### Dependence of the mean nearest-neighbour distance of Sr2TiMnO6 (P4/mmm) on pressure

The pressure at which the mean nearest-neighbour distance of Sr2TiMnO6 (P4/mmm) reaches 2.036 Å, within 0.002 Å, is sought by calculations with PBEsol in GPAW 26.7.0. Runs are restricted to 0, 4, 8 and 12 GPa.

The first run, at 0 GPa, gives 2.062 Å. Because pressure usually brings the atoms closer together, and the value so far is too high, the search was moved to 4 GPa. A value of 2.048 Å was found.

The last two runs, joined by a straight line, point to about 7.4 GPa. The nearest setting that can be used is 8 GPa, where 2.036 Å is found. The result is close enough to 2.036 Å, so the search is ended. In total, three runs were made.